## Finding the pressure that gives BaZrAl2O6 (R32) a chosen maximum zone-centre phonon frequency without LO shift

For BaZrAl2O6 (R32), the maximum zone-centre phonon frequency without LO shift should reach 764.09 cm⁻¹, within 2.00 cm⁻¹. The pressure needed is found with PBEsol in the unnamed plane-wave code. The choice is limited to 0, 2, 4 and 6 GPa, since runs are possible only there.

At 4 GPa, the first run gives 769.74 cm⁻¹. The result lies above the target, and one run cannot tell which way to move. Trying 2 GPa gives 759.98 cm⁻¹. The target of 764.09 cm⁻¹ falls between the results for the adjacent settings 2 GPa and 4 GPa, and neither is within the tolerance. Interpolation gives about 2.8 GPa. Of the settings available, 2 GPa is closest, with 759.98 cm⁻¹.